Search for a target minimum optical phonon frequency among crystals of space group Pmm2 that contain tin

Question: which of the 10 crystals of space group Pmm2 that contain tin has a minimum optical phonon frequency of 39.3 cm⁻¹, within 2.0 cm⁻¹? I calculate the minimum optical phonon frequency with PET-OMat-S in UPET, one candidate at a time. The bulk modulus of every candidate is known from earlier calculations. I list them here.

| candidate | bulk modulus (GPa) |
|---|---|
| Cu3Ag3GeSn | 89.15 |
| CuAgSnBi | 60.36 |
| Zn3Ag3Sn2 | 59.30 |
| NiCuPdSn | 140.26 |
| CoCuAgSn | 105.96 |
| Zn3Pt3Sn2 | 91.11 |
| Si3Sn4C | 61.85 |
| Si3Sn4Pb | 43.79 |
| NiCu5Sn2 | 114.61 |
| Si5Ge2SnC4 | 129.55 |

Earlier results for crystals of space group Pmm2 that contain tin show that those with a higher bulk modulus mostly have a higher minimum optical phonon frequency. I use this to choose the next candidate. I start with CoCuAgSn: 64.4 cm⁻¹. Too high. I switch to a lower bulk modulus, choosing Si3Sn4C at 61.85 GPa: 38.2 cm⁻¹. It matches 39.3 cm⁻¹ within the tolerance, so this is the crystal I wanted.